**Finding the strain along [001] under uniaxial stress that gives Sc2GaIn3N6 (P4mm) a desired density**

At which strain along [001] under uniaxial stress does the density of Sc2GaIn3N6 (P4mm) come to 6.93 g/cm³, within a tolerance of 0.01 g/cm³? To answer this, a series of PET-OMAD-S calculations was run in UPET. Calculations are available only at -2.4, -1.2, 0, +1.2 and +2.4 %, so the answer can be given only in terms of these settings.

The first setting tried is -2.4 %, which gives 7.03 g/cm³. The value obtained so far is too high, and since stretching a crystal usually lowers its density, the next run was placed at 0 %, which gave 6.96 g/cm³.

From a straight line through the last two results, the target should be reached at about +1.0 %, and the run at the nearest available setting, +1.2 %, yields 6.93 g/cm³. This lies within the tolerance of the target, and the search therefore ends here.